The question here is at which pressure the mean nearest-neighbour distance of Pd (fcc) reaches 2.718 Å, within 0.001 Å. We answer it with revTPSS calculations in VASP. Runs can be done at 0, 1.5, 3, 4.5 and 6 GPa, but not at any setting in between or beyond.

At 0 GPa, the first result is 2.742 Å. The current result is too high. Given that pressure usually brings the atoms closer together, the setting 1.5 GPa is the sensible next step, and it yields 2.735 Å. From a straight line through the two latest results, the target should be reached at about 5.1 GPa. Running at 4.5 GPa, the nearest option, gives 2.723 Å. A linear estimate from the last two runs points to about 5.7 GPa. We use 6 GPa, the nearest setting we can run, and obtain 2.718 Å. That falls close enough to 2.718 Å, and the search is done.